The question here is which biaxial strain in the (0001) plane brings the strain normal to the plane of Ta5Al2C3 (R-3m) to 1.283 % within 0.100 %. It is answered with r2SCAN calculations in VASP 6.6.1. At settings other than -2, -1, +1 and +2 %, no runs could be done.

The first run, at +1 %, gives -0.739 %. Up to this point the value was too low. It is known that a crystal that is stretched in a plane usually gets thinner across it, so the search moved to -1 % and obtained 0.683 %. From a straight line through the last two runs, the target should be reached near -1.8 %. The run at -2 %, the nearest available setting, gives 1.340 %. This meets the target within the tolerance, which ended the search.